# The band gap of crystals of four elements and the search for a target value

The aim is to find which of 13 crystals of four elements has a band gap of 1.9 eV, within 0.1 eV. The band gap is calculated for one candidate at a time, with HSEsol in VASP. Each crystal structure had first been relaxed using PBE.

The following table lists the mean atomic mass, which is known for every candidate.

| candidate | structure | mean atomic mass (u) |
|---|---|---|
| AlGa2SbN2 | P3m1 | 52.70 |
| ScInCu2O4 | P-3m1 | 43.86 |
| AlInAg2O4 | P1 | 52.69 |
| YSc6InN8 | C2/m | 36.59 |
| WMoTeO9 | P3m1 | 45.95 |
| Na4MgTe2Cl2 | I4/mmm | 49.15 |
| Ba2SrZr3O9 | Pmm2 | 52.00 |
| NiH4Cl2O2 | C2/m | 18.40 |
| Ti2SiSnO8 | I-4m2 | 30.88 |
| ZrTiGe2O8 | P-42m | 34.36 |
| ZrCuAgS3 | Cmcm | 59.80 |
| Li2GeTeO6 | R3 | 31.01 |
| Ag2SnPbI6 | P4/m | 130.31 |

The choice of candidates rests on earlier results for crystals of four elements. In these, the band gap is mostly smaller where the mean atomic mass is higher.

The first candidate, Ba2SrZr3O9, gives 4.6 eV. Since the result lies above the target, a crystal with a higher mean atomic mass is taken next: Ag2SnPbI6, at 130.31 u, which gives 0.6 eV. Being below the target, this calls for a candidate with a lower mean atomic mass. AlGa2SbN2, at 52.70 u, gives 0.0 eV. The rule of thumb fails for AlGa2SbN2, whose result moved away from the target. The mean atomic mass does not determine everything. A result that is too low calls for a lower mean atomic mass. The candidate AlInAg2O4 has 52.69 u. It yields 2.0 eV. This value is within the tolerance. The search thus ends after four runs with this crystal.